# Search among crystals of space group R-3 for a wanted elastic constant C12

The task was to find which of 9 crystals of space group R-3 had an elastic constant C12 of 132 GPa, within 5 GPa. The elastic constant C12 was calculated with PBEsol in VASP for one candidate at a time. The formation energy of each candidate was already known from earlier calculations and is listed below.

| candidate | formation energy (eV/atom) |
|---|---|
| La2ZrPbO6 | -2.975 |
| MgHfO3 | -3.286 |
| Al6MoO12 | -2.785 |
| RbPF6 | -2.848 |
| LiBiH6 | 0.441 |
| La2SnPbO6 | -2.466 |
| LiBiF6 | -2.185 |
| KSbO3 | -1.729 |
| CaCdC2O6 | -1.891 |

Among crystals of space group R-3, earlier results indicated that the elastic constant C12 was mostly lower where the formation energy was higher. The search was guided by this. First, LiBiH6 was calculated, giving an elastic constant C12 of 7 GPa. That was too low, so a crystal with a lower formation energy came next: LiBiF6, whose formation energy was -2.185 eV/atom. It gave -2 GPa. With LiBiF6, the result moved away from the target although the rule of thumb suggested otherwise, so the formation energy was not the only factor at work. The search continued. Since the value was too low, the next candidate had a lower formation energy. This was MgHfO3, with a formation energy of -3.286 eV/atom, and it gave 134 GPa. This crystal met the requirement, and no further candidates were checked.